At which share of Se replaced by S does the lattice parameter a of Ni3Se4 (C2/m) reach 11.60 Å, within 0.01 Å? I answer this question with calculations using PBEsol in the unnamed plane-wave code. Calculations are available only at the following settings: 0, 6.25, 12.5 and 25 %.

The first run, at 6.25 %, gives 11.65 Å. The result exceeds the target. To learn which way to proceed, I ran a second calculation at 25 %, with the result 11.48 Å.

A straight line through the last two runs reaches the target at about 11.8 %. The nearest available setting is 12.5 %, and there I obtain 11.60 Å. With this result inside the tolerance, no further runs are needed. The search took three runs.